This brief records a search for the pressure that brings the lattice parameter a of HfWMo2N4 (P3m1) to 2.8431 Å, to within 0.0010 Å, using PBEsol as implemented in VASP. Results can be obtained at 0, 2.5, 5, 7.5 and 10 GPa. Intermediate or additional settings are not available.

The run at 7.5 GPa returns 2.8496 Å. At this stage the result is too high. It is known that pressure usually shortens the lattice parameters. The search therefore moves to 10 GPa, where the value is 2.8426 Å. This meets the target within the tolerance. The search concludes after two runs. Interpolation between the calculated points gives about 9.82 GPa for a value of exactly 2.8431 Å.